For GaAlAs2 (P3m1), the question is which thickness of a film with (11-20) faces brings the ionisation energy to 5.57 eV, within 0.03 eV. Runs with HSE06@PBE in GPAW 26.7.0 settle it. All crystal structures were first relaxed with a different method, namely r2SCAN, and then used in these calculations. For this question the available settings are 4, 8, 12 and 16 Å, and the answer must be drawn from among them.

The search starts at 16 Å, where the calculation gives 5.47 eV.

Because the opening run used a setting at the end of the range and fell short, every remaining candidate lies on a single side of it. We take 12 Å next and obtain 5.57 eV.

With 5.57 eV at 12 Å the target is met, and the search ends after two runs.